# Screening point defects in crystals that contain zirconium for a target substitution energy

The target is a substitution energy of 3.3 eV within 0.1 eV. Candidates are 9 point defects in crystals that contain zirconium, calculated successively with LDA in CP2K 2026.2. Previously calculated distances to the site's neighbours of the candidates are given below.

```
candidate  crystal structure                                                             defect  mean distance to neighbours (Å)
ZrSeS                   C2/m                                          P-doped, cell of 36 atoms                            2.525
Zr2SiGeO8              P-4m2                                         Sb-doped, cell of 24 atoms                            1.967
Zr2CuSb3               P-4m2                                         Ge-doped, cell of 24 atoms                            2.758
ZrTeSe                 P-6m2                                         As-doped, cell of 24 atoms                            2.605
Zr2SeS3                 P3m1                                         As-doped, cell of 24 atoms                            2.612
ZrO2                P4_2/nmc                                         La-doped, cell of 24 atoms                            2.375
ZrMo3Te8                  Pm                                         Bi-doped, cell of 24 atoms                            2.902
ZrSnSe3S                P3m1                                          P-doped, cell of 24 atoms                            2.555
ZrNiSn                 I-4m2  Al-doped, −1% biaxial strain in the (001) plane, cell of 24 atoms                            2.555
```

Among point defects in crystals that contain zirconium, a larger distance to the site's neighbours has mostly gone with a lower substitution energy in earlier results, and this guides the search.

1. For As-doped Zr2SeS3, the first candidate, the substitution energy is 2.2 eV.
2. The result falls short of the target. Next is P-doped ZrSeS, with a smaller distance to the site's neighbours of 2.525 Å, which yields 2.5 eV.
3. A linear estimate places the target near a distance to the site's neighbours of 2.293 Å. The closest remaining candidate, La-doped ZrO2 at 2.375 Å, yields 3.4 eV.

This crystal is the one sought, and the search ends.